The question: which of 11 crystals of space group P6/mmm that contain oxygen has a density of 3.97 g/cm³, within 0.30 g/cm³? We calculate the density with PBE in the unnamed code, one candidate at a time.

The table below gives the mean atomic mass of each candidate, which is known beforehand.

```
candidate  mean atomic mass (u)
CsLi3O2                   30.95
OsO                      103.11
FeO2                      29.28
Al2Te2O                   65.03
Mg2Ti2O3                  27.48
MgZr2O2                   47.75
Ca2SnO3                   41.14
Sn3Te2O                  104.55
Al2W2O                    87.53
TaTlO2                   104.33
In3O                      90.11
```

Among crystals of space group P6/mmm that contain oxygen, a higher mean atomic mass mostly goes with a higher density, according to earlier results. That helps us pick the next candidate.

The first candidate, Mg2Ti2O3, comes out at 2.07 g/cm³.

Below the target, so we choose MgZr2O2, whose mean atomic mass of 47.75 u is higher, and obtain 4.03 g/cm³.

So this is the crystal we wanted, and the search ends here.